Calculations with PBEsol+D3(BJ) in SIESTA are used to find the biaxial strain in the (001) plane at which GeSnO4 (Cmmm) attains a maximum zone-centre phonon frequency without LO shift of 762 cm⁻¹, to within 4 cm⁻¹. Runs can be carried out at -2, -1, 0, +1 and +2 %, and at no other setting.

At 0 %, the initial run gives 781 cm⁻¹. This value is too high, and a single run does not show which direction to take, so a second run is made at -2 %. It gives 816 cm⁻¹. A linear estimate from the last two results places the target near +1.1 %. The closest setting available, +1 %, yields 761 cm⁻¹. With the result inside the tolerance, the search is complete after three runs.

In the order in which they were performed, the runs are as follows.

```
strain (%)	max. phonon at Γ, no LO shift (cm⁻¹)
0	781
-2	816
1	761
```